Using VASP 6.6.1 at the r2SCAN level, I search 13 crystals of space group Cm for a minimum direct gap of 0.958 eV, with a tolerance of 0.080 eV, calculating one candidate at a time. All structures were relaxed with PBEsol prior to the calculations reported here.

The mean atomic mass is already known for every candidate and is listed below.

```
candidate,mean atomic mass (u)
Sn4Se3S5,73
In4AsP3,78
CsLiMoO4,43
Sc2GaBiO6,46
Mg3SnO4,32
Mg2ZnCdS4,44
Ga4AsP3,56
Ga2InBN4,40
Al3Ga2InAs6,65
Si2Sn,58
Al2GaInN4,37
Sc3GaInN5,39
Al4AsP3,34
```

Earlier results for crystals of space group Cm show that those with a higher mean atomic mass mostly have a smaller minimum direct gap. I use this trend to guide the choice of the next candidate.

A first calculation for Sc3GaInN5 yields 1.842 eV.

Since the value is too high, the next candidate should have a higher mean atomic mass. I take Ga4AsP3 (56 u), which yields 1.786 eV.

The value lies above the target, so I select Al3Ga2InAs6, with a higher mean atomic mass of 65 u. I find 1.106 eV.

With the result above the target, I move to Sn4Se3S5, whose mean atomic mass of 73 u is higher. The calculation gives 0.922 eV.

This crystal is the one sought, as its value is close enough to 0.958 eV to meet the tolerance.